Which of the 11 crystals that contain arsenic reaches an effective hole mass of 0.08 mₑ, within 0.01 mₑ, follows from calculations with PBEsol in Quantum ESPRESSO, run for one candidate at a time. The following table gives the minimum direct gap of each candidate from earlier calculations.

| candidate | minimum direct gap (eV) |
|---|---|
| Al3AsP2 (P3m1) | 2.3 |
| Sr5As3H (P6_3/mcm) | 0.6 |
| Al2Ga3Sb4As (Cm) | 0.4 |
| Al3Ga5As4P4 (R3m) | 0.9 |
| Al4As3P (Amm2) | 1.3 |
| Al3As2P (Imm2) | 1.5 |
| Al2GaAs3 (I-4m2) | 1.2 |
| Na2SnAs2S6 (P-3) | 1.5 |
| Al4As3P (R3m) | 2.0 |
| Ga3AsP2 (Cc) | 1.3 |
| Ga5As3P2 (R3m) | 0.8 |

The search relies on a trend from earlier results for crystals that contain arsenic: where the minimum direct gap is larger, the effective hole mass is mostly larger as well. The first candidate is Al4As3P (Amm2). Its effective hole mass is 0.25 mₑ. Since the value lies above the target, the search picks Al3Ga5As4P4, whose minimum direct gap of 0.9 eV is smaller. It gives 0.21 mₑ. The value is too high, so Sr5As3H, with a smaller minimum direct gap of 0.6 eV, comes next and gives 0.21 mₑ. The result exceeds the target. The search moves to a smaller minimum direct gap and takes Al2Ga3Sb4As (0.4 eV), which gives 0.08 mₑ. This crystal is the one the search looks for, so the search stops here.